We search for the biaxial strain in the (001) plane that brings the volume per atom of GaCu6Sn (Pmm2) to 12.99 Å³. The tolerance is 0.02 Å³. All runs use PBEsol in VASP. Runs are possible only at -1.6, -0.8, 0, +0.8 and +1.6 %.

We start at 0 %. The result is 12.95 Å³. The current value is too low. The next setting follows from physics, because stretching a crystal usually gives it more volume. We choose +0.8 %. It yields 13.05 Å³. No setting meets the target. The results for the neighbours 0 % and +0.8 % bracket 12.99 Å³, but both miss the tolerance. The nearest is 0 %, at 12.95 Å³. Linear interpolation puts the target near +0.32 %.